**Pressure and the effective hole mass of LiBr (wurtzite)**

We seek the pressure for which the calculated effective hole mass of LiBr (wurtzite) equals 0.918 mₑ within 0.009 mₑ. All runs use WC in FLEUR MaX-R8.1. All calculations used structures previously relaxed with PBEsol. Runs can be carried out at 0, 1.5, 3 and 4.5 GPa, and at no other setting.

The first run, at 0 GPa, gives 1.051 mₑ. An extreme setting was used first, and the value it produced is above the target. Because no setting lies further out, the search proceeds inward to 1.5 GPa, which gives 0.973 mₑ. A linear estimate gives about 2.6 GPa. The next run uses the nearest available setting, 3 GPa, and yields 0.917 mₑ. This meets the target of 0.918 mₑ within the tolerance. The search is complete.

For reference, the runs described so far are listed below in chronological order.

\begin{tabular}{lr}
\hline
pressure (GPa) & hole mass (mₑ) \\
\hline
0 & 1.051 \\
1.5 & 0.973 \\
3 & 0.917 \\
\hline
\end{tabular}